Pressure and the mean nearest-neighbour distance of Co2SiO4 (spinel)

Goal: find the pressure at which the mean nearest-neighbour distance of Co2SiO4 (spinel) reaches 1.7612 Å, within 0.0010 Å. Calculations with PBE in VASP 6.6.1 are used to answer this. Only 0, 4, 8 and 12 GPa are available as settings for the runs.

The search starts at 8 GPa, which gives 1.7693 Å.

Result too high at this point. It is known that pressure usually brings the atoms closer together. Following that, 12 GPa was tried and gave 1.7611 Å. That is within tolerance, so the search stops here.